For Ba2TlPCl2 (P-6m2), I searched for the biaxial strain in the (0001) plane that sets its band gap to 0.552 eV, within 0.020 eV, using r2SCAN in GPAW. The settings available to me were limited to 0, +1.5, +3 and +4.5 %.

I started at 0 % and got 0.777 eV. At the edge of the available range, the first setting gives a value above the target. The search is thus restricted to one side. Setting +3 % is tried next and yields 0.583 eV. I moved the right way but fell short, so next came +4.5 %, which gives 0.497 eV. Here the search comes up empty. The results for +3 % and +4.5 %, two neighbouring settings, lie on either side of the target of 0.552 eV, but both fall outside the tolerance. +3 % is the closer, giving 0.583 eV, and a straight line between the two reaches the target near +3.5 %.

Laid out in one place, and in the order in which they were made, the runs look like this.

| strain (%) | band gap (eV) |
|---|---|
| 0 | 0.777 |
| 3 | 0.583 |
| 4.5 | 0.497 |